This search goes through 10 crystals that contain titanium to find a formation energy of -0.728 eV/atom, within 0.100 eV/atom. We calculate the formation energy with PBE in CP2K 2026.2 for one crystal at a time. The table below lists the volume per atom of every candidate, taken from earlier calculations.

```
candidate	structure	volume per atom (Å³)
HfTiGe2	Pmma	17.8
TiGe2	I4/mmm	16.7
TiN	P6_3/mmc	9.9
TiSi2SnO8	I-4m2	10.6
Ti2Sb	I4/mmm	19.2
Sr2HfTiO6	P4mm	13.3
ZrTiO4	I-4m2	13.1
HfTi2MoSi4	Pmmm	15.3
TiRu	CsCl type	14.6
CaTiN2	P-6m2	14.0
```

Among crystals that contain titanium, a larger volume per atom mostly goes with a higher formation energy, as earlier results show. The search uses this to choose its candidates.

The search starts with TiSi2SnO8, whose formation energy comes out as -2.322 eV/atom. The result lies below the target. We therefore turn to TiRu, whose volume per atom of 14.6 Å³ is larger, and obtain -0.756 eV/atom. That matches the target of -0.728 eV/atom, and the search stops after two runs.